# Finding the pressure that gives Cl (Cmce) a target minimum optical phonon frequency

At which pressure does the minimum optical phonon frequency of Cl (Cmce) come to 52 cm⁻¹, within 2 cm⁻¹? Calculations with HSE06+D3 in VASP 6.6.1 answer the question. A run is possible at 0, 1.5, 3 and 6 GPa, and at no setting in between or beyond.

A first run at 0 GPa returns 28 cm⁻¹. The search opens at the extreme setting, and the result falls short of the target. Settings on one side are all that is left, and the next run, at 1.5 GPa, yields 46 cm⁻¹. The result approaches the target but stops short, so we push on to 3 GPa and get 52 cm⁻¹. With this result inside the tolerance, the search is complete.